Finding a crystal with the wanted elastic constant C33 among crystals that contain indium

Using PBEsol in the unnamed plane-wave code, I went through 14 crystals that contain indium one at a time to find one with an elastic constant C33 of 275.13 GPa, allowing 10.00 GPa.

Values of volume per atom for all candidates were available from earlier calculations, as follows:

```
candidate,structure,volume per atom (Å³)
Al3InO6,R-3,10.116
Y3Sc2InN6,P3m1,12.945
In2Ag2SnSb,P-4m2,24.450
Al2InSbAs2,P3m1,26.482
GaInBiAs,R3m,30.100
In5BN6,P31m,13.345
InI,NiAs type,39.456
MgIn,R-3m,22.964
GaIn2P3,P3m1,23.619
In3Co,P6_3/mmc,22.994
Ga3InN4,P3m1,12.355
In3Sb2P,P3m1,31.417
YV2InO8,I-4,11.266
LiMg2InS4,I-42m,22.517
```

In earlier results for crystals that contain indium, the elastic constant C33 was mostly lower when the volume per atom was larger, which I used to pick the next candidate.

The search began with GaIn2P3, for which I got 140.51 GPa. The result was below the target, so the next candidate needed a smaller volume per atom. I chose Y3Sc2InN6 (12.945 Å³), which gave 354.93 GPa. Too high, so I moved to a larger volume per atom and tried LiMg2InS4, whose volume per atom is 22.517 Å³. The result was 62.12 GPa. From a linear estimate based on the last two results, the target corresponded to a volume per atom of roughly 15.554 Å³. The closest remaining candidate was In5BN6, at 13.345 Å³, which gave 280.54 GPa. Since that was close enough to 275.13 GPa, this crystal was the one sought.